Candidates: 11 single layers. Wanted: an electron affinity of 4.78 eV, allowing 0.10 eV. Each is calculated in turn with LAK in VASP 6.6.1. Structures were relaxed beforehand with rev-vdW-DF2.

Band gap for each candidate, from earlier calculations:

| candidate | band gap (eV) |
|---|---|
| ZrSe2 | 0.91 |
| PbO | 2.94 |
| BN | 5.06 |
| WSe2 | 1.82 |
| PbC2O4 | 3.51 |
| GeSe | 1.37 |
| Sc2Ge2S5 | 1.44 |
| BP | 1.16 |
| PbHClO | 4.07 |
| ZrSnS4 | 0.88 |
| ZnPtO2 | 1.19 |

Within single layers, earlier results suggest that a larger band gap mostly means a smaller electron affinity. Candidates picked with that in mind.

1. First candidate: PbC2O4, electron affinity 2.63 eV.
2. Too low, so next a crystal with a smaller band gap: Sc2Ge2S5 (band gap 1.44 eV), which gives 4.75 eV.

Search finished with Sc2Ge2S5, at 4.75 eV, after two runs.